# Search over biaxial strain in the (001) plane for a target minimum direct gap in GaIn2Se3 (C2/m)

For GaIn2Se3 (C2/m) we set out to find the biaxial strain in the (001) plane at which its minimum direct gap reaches 1.406 eV, within 0.008 eV, by calculation with PBE+D3(BJ) in Quantum ESPRESSO 7.5. The set of settings we were able to run comprises -4.5, -3, -1.5 and 0 % and nothing else.

Our starting point was 0 %, where the calculation gave 1.038 eV. After the first run, made at an extreme of the range, came out too low, the direction of the search was fixed, and the following run at −3 % produced 1.411 eV. That is close enough to the target of 1.406 eV, and no further runs were needed. Exactly 1.406 eV would, on interpolating between the runs, be reached at about −2.96 %.